Among 8 crystals of space group Imm2, one is sought whose minimum direct gap lies within 0.070 eV of 1.684 eV. Each candidate is calculated in turn with r2SCAN0 in VASP. The crystal structures had been relaxed beforehand with PBEsol. The candidates with their known mean atomic mass are as follows.

```
candidate    mean atomic mass (u)
YScGaN3                        41
ZnCd2Hg2S5                     85
YScInN3                        48
SiGe5                          65
YScAlN3                        34
Ga3As2P                        65
Al3As2P                        44
ZnCd2Hg2Te5                   133
```

Within crystals of space group Imm2, the mean atomic mass and the minimum direct gap have so far tended to move in opposite directions, those with a higher mean atomic mass mostly having a smaller minimum direct gap. This informs the selection.

1. SiGe5 is calculated first, giving a minimum direct gap of 2.130 eV.
2. This is too high, so a crystal with a higher mean atomic mass is taken next: ZnCd2Hg2S5, with 85 u. It gives 2.371 eV.
3. The outcome for ZnCd2Hg2S5 runs counter to the expected tendency. Clearly more than the mean atomic mass matters here. The search is continued. Since the value lies above the target, ZnCd2Hg2Te5 is chosen for its higher mean atomic mass of 133 u. Its result is 1.649 eV.

This is the crystal that was sought, and the search ends.